# Looking for a target formation energy among crystals of space group R-3m

Using r2SCAN in VASP 6.6.1, we calculate the formation energy of 11 crystals of space group R-3m one by one until one comes within 0.1000 eV/atom of -2.7804 eV/atom. Here are the candidates with their known mean atomic mass:

```json
[
  {"candidate": "TaMo", "mean atomic mass (u)": 138.4},
  {"candidate": "CsLaSe2", "mean atomic mass (u)": 107.4},
  {"candidate": "BaCoF6", "mean atomic mass (u)": 38.8},
  {"candidate": "Hf5B4N", "mean atomic mass (u)": 95.0},
  {"candidate": "GeSn", "mean atomic mass (u)": 95.7},
  {"candidate": "Mg4SnSe3S2", "mean atomic mass (u)": 51.7},
  {"candidate": "Zr2Nb3N5", "mean atomic mass (u)": 53.1},
  {"candidate": "KTe2Se6", "mean atomic mass (u)": 85.3},
  {"candidate": "Zr3HfO8", "mean atomic mass (u)": 48.3},
  {"candidate": "NaPt4Sb2", "mean atomic mass (u)": 149.5},
  {"candidate": "Ti2Nb3N5", "mean atomic mass (u)": 44.4}
]
```

The choice is guided by a trend seen in earlier results for crystals of space group R-3m: the ones with a higher mean atomic mass mostly have a higher formation energy.

1. The first candidate is Hf5B4N, and its formation energy comes out as -0.8252 eV/atom.
2. That is too high, so we pick a crystal with a lower mean atomic mass next: BaCoF6, whose mean atomic mass is 38.8 u. It gives -2.8027 eV/atom.

This crystal meets the target of -2.7804 eV/atom within the tolerance, and the search ends.